Hunting through crystals of space group Cmmm that contain niobium for a target density of states near the Fermi level

Which of 11 crystals of space group Cmmm that contain niobium has a density of states near the Fermi level of 1.60 states/eV per atom, within 0.03 states/eV per atom? I calculated the density of states near the Fermi level with PBEsol in Quantum ESPRESSO 7.5, one candidate at a time. I started from earlier calculations, which provide the volume per atom of every candidate, as listed below.

| candidate | volume per atom (Å³) |
|---|---|
| TaNbO4 | 11.7 |
| NbAg | 16.8 |
| ZrNb3 | 18.5 |
| NbVS4 | 18.2 |
| NbRu | 15.5 |
| Nb2WMo | 16.4 |
| NbCrS4 | 18.3 |
| NbAlSe2O2 | 15.2 |
| Ta3NbC4 | 11.0 |
| NbVSe4 | 21.1 |
| TiNbMo2 | 15.9 |

For crystals of space group Cmmm that contain niobium, earlier results show a clear tendency: a larger volume per atom mostly comes with a higher density of states near the Fermi level. I let this guide the choice. First up is NbVS4, with a density of states near the Fermi level of 0.65 states/eV per atom. The value is too low, so the next candidate has a larger volume per atom: ZrNb3, at 18.5 Å³, giving 1.60 states/eV per atom. So this is the crystal the search was meant to find.